## Candidates among crystals that contain titanium for a specified formation energy

Question: which of 10 crystals that contain titanium reaches a formation energy of -0.528 eV/atom, within 0.100 eV/atom? I compute candidates one by one using TM in VASP. Earlier calculations supply the following mean nearest-neighbour distances for the candidates.

| candidate | structure | mean nearest-neighbour distance (Å) |
|---|---|---|
| La2MgTiO6 | R-3 | 2.06 |
| Ti7TaC4 | R3m | 2.10 |
| TiSn | NiAs type | 2.79 |
| TiZnGaIr | F-43m | 2.65 |
| ZrTiSi4 | Amm2 | 2.53 |
| Sr2TiRuO6 | Fm-3m | 2.12 |
| TiSiGe | F222 | 2.57 |
| BaTiO3 | cubic perovskite | 2.17 |
| TiAu | P4/nmm | 2.72 |
| BaTiGaIr | F-43m | 2.91 |

Earlier results for crystals that contain titanium show that those with a larger mean nearest-neighbour distance mostly have a higher formation energy. I use this to guide the choice.

Starting with La2MgTiO6, I obtain -3.420 eV/atom.

That is too low, so I turn to a crystal with a larger mean nearest-neighbour distance: TiSn, at 2.79 Å. It gives -0.190 eV/atom.

From a straight line through the two latest results, the target lies near a mean nearest-neighbour distance of 2.71 Å. TiAu, with 2.72 Å, is closest and gives -0.421 eV/atom.

A straight line through the last two results puts the target at a mean nearest-neighbour distance of about 2.69 Å. Of those left, TiZnGaIr comes nearest (2.65 Å), and it gives -0.547 eV/atom.

The result is close enough to -0.528 eV/atom. I take this crystal as the answer.